Runs with PBEsol in ABINIT 10.8.3 are to find the biaxial strain in the (001) plane at which the volume per atom of Ga2SbP (P-4m2) is 24.61 Å³, within 0.04 Å³. Choice of setting is restricted to 0, +1, +2 and +3 %.

The first setting, 0 %, gives 24.09 Å³.

So far the value is too low. It is known that stretching a crystal usually gives it more volume, so the next run uses +2 % and gives 24.62 Å³.

This is within tolerance, and the search ends after two runs.